Which of 9 crystals of three elements has an effective electron mass of 0.33 mₑ, within 0.01 mₑ? We calculate the effective electron mass for one candidate at a time, using PBEsol in the unnamed code. For every candidate, the band gap is already known from earlier calculations. Here they are.

| candidate | band gap (eV) |
|---|---|
| GaInN2 (P-3m1) | 0.420 |
| Si2GeN4 (P2_1/m) | 3.619 |
| MgZn3Te4 (P6_3mc) | 1.385 |
| Rb2PbO3 (Cmcm) | 1.344 |
| Sr2SiO4 (I4/mmm) | 4.152 |
| AgGaS2 (P3m1) | 0.707 |
| Ge2SiN4 (P2_1/m) | 2.851 |
| CuAgBr2 (P3m1) | 0.346 |
| Ba3Ta2O8 (R-3m) | 4.517 |

We can make use of earlier results for crystals of three elements. In those, the band gap and the effective electron mass mostly rise together, so a larger band gap points to a larger effective electron mass. The first candidate is CuAgBr2, which gives 0.12 mₑ. The result falls short of the target. So we look for a larger band gap and take Ge2SiN4, with 2.851 eV. Its result is 0.34 mₑ. This is within the tolerance of the target, so this crystal is the one we were looking for.